I ask at which biaxial strain in the (110) plane the minimum direct gap of Li2O (antifluorite) reaches 4.499 eV, within 0.030 eV, and answer this with WC calculations in GPAW. For this question I was limited to 0, +1.2, +2.4 and +3.6 %.

I start at 0 % and obtain 5.001 eV. I began at an extreme of the setting range and obtained a value above the target. That left settings on one side only, and I continued with +1.2 %, which yielded 4.835 eV. The last two runs, joined by a straight line, put the target at roughly +3.6 %. At +3.6 %, the nearest available setting, I find 4.496 eV. The result agrees with 4.499 eV within the tolerance, which concluded the search. In total I made three runs.